Search over strain along [100] under uniaxial stress for a target density of Ba2ZrTiO6 (P4/mmm)

Calculations with rigid-ion Morse, performed in LAMMPS 22 Jul 2025, were used to establish at which strain along [100] under uniaxial stress the density of Ba2ZrTiO6 (P4/mmm) came to 6.21 g/cm³ within a tolerance of 0.01 g/cm³. No settings other than -2, -1, 0, +1 and +2 % could be used for the runs.

At +1 %, the initial calculation yielded 6.12 g/cm³. The current value was too low, and because stretching a crystal usually lowers its density, the search turned to the side this implied. At 0 % the result was 6.15 g/cm³. From a linear estimate based on the last two runs, the target was expected at about -2.0 %. The next run, at -2 %, gave 6.21 g/cm³. This met the target of 6.21 g/cm³ within the tolerance, and no further runs were made.

All runs from the preceding account are collected in the table below, in chronological order.

\begin{tabular}{lr}
\hline
strain (\%) & density (g/cm³) \\
\hline
1 & 6.12 \\
0 & 6.15 \\
-2 & 6.21 \\
\hline
\end{tabular}